Pressure as a control on the density of Ni3Ge (Cu3Au type)

At which pressure would the density of Ni3Ge (Cu3Au type) come to 9.347 g/cm³, within 0.030 g/cm³? We answered this with PBE runs in CP2K. The available runs covered 0, 4, 8 and 12 GPa and no other settings.

The first run, at 0 GPa, gave 8.975 g/cm³. So far the value had been too low. As pressure raises the density, the search continued at 4 GPa, where the result was 9.158 g/cm³. A straight line through the last two runs reached the target at about 8.1 GPa. The nearest available setting was 8 GPa, which gave 9.329 g/cm³. This met the target of 9.347 g/cm³ within the tolerance after three runs in total.

The runs are listed below in the order in which they were done.

```
pressure (GPa),density (g/cm³)
0,8.975
4,9.158
8,9.329
```